We want a band gap of 3.32 eV for BN (P6_3/mmc), within 0.02 eV. The setting to change is the pressure. All runs are LDA calculations in FLEUR. We did not relax the structures again. They had been relaxed with r2SCAN+rVV10 before. We can only run the calculation at 0, 1, 2 and 3 GPa. No other settings are available.

The first run, at 0 GPa, gives 3.37 eV. We started at an extreme setting. The value there is too high. This leaves settings on one side only. Next comes 1 GPa, with a result of 3.25 eV. So none of the available settings works. The results for the neighbours 0 GPa and 1 GPa enclose 3.32 eV, yet both lie outside the tolerance. The nearer one is 0 GPa, with 3.37 eV. A straight line through both results reaches 3.32 eV near 0.4 GPa.